**Which thickness of a film with (100) faces gives K2PtH4 (I4/mmm) the desired electron affinity**

We seek the thickness of a film with (100) faces that brings the electron affinity of K2PtH4 (I4/mmm) to 2.190 eV. The tolerance is 0.040 eV. Calculations use PBE in SIESTA 5.4.2. The crystal structures were relaxed with PBEsol beforehand. Calculations are available only at 5.7, 8.5, 11.3 and 14.2 Å.

The first run, at 8.5 Å, gives 2.001 eV. This falls short of the target. A single run gives no direction. At 11.3 Å, the result is 2.059 eV. The value moved the right way but not far enough. Going on to 14.2 Å gives 2.192 eV. The tolerance is met, and the search ends here.